A wanted density within a set of crystals of space group R-3m that contain tellurium

We have 9 crystals of space group R-3m that contain tellurium and want one with a density of 2.6 g/cm³, give or take 0.1 g/cm³. The density is calculated with PBE, using VASP, for one crystal at a time. The table below lists the mean atomic mass of each candidate, which is already known.

```
candidate  mean atomic mass (u)
Te3O7                     49.48
Mg2Te3O                   74.57
GeSn2Te4                 117.21
Be3TeSe2                  52.10
TiSn2Te4                 113.67
MoTe2                    117.05
Mg7Te                     37.22
In2TeBr4                  96.69
TiSnTe3                  109.88
```

The search is guided by a trend seen in earlier results for crystals of space group R-3m that contain tellurium, where a higher mean atomic mass mostly goes with a higher density.

We begin with In2TeBr4, which gives 4.1 g/cm³. The result is above the target, so the next candidate should have a lower mean atomic mass. We take Be3TeSe2, whose mean atomic mass is 52.10 u, and get 4.7 g/cm³. This is a reminder that mean atomic mass is only a guide. The result for Be3TeSe2 went the wrong way, and the search goes on. To bring the result down, we pick a crystal with a lower mean atomic mass, namely Mg7Te at 37.22 u. The calculation gives 2.6 g/cm³. That is within the tolerance, so this crystal is the one we wanted.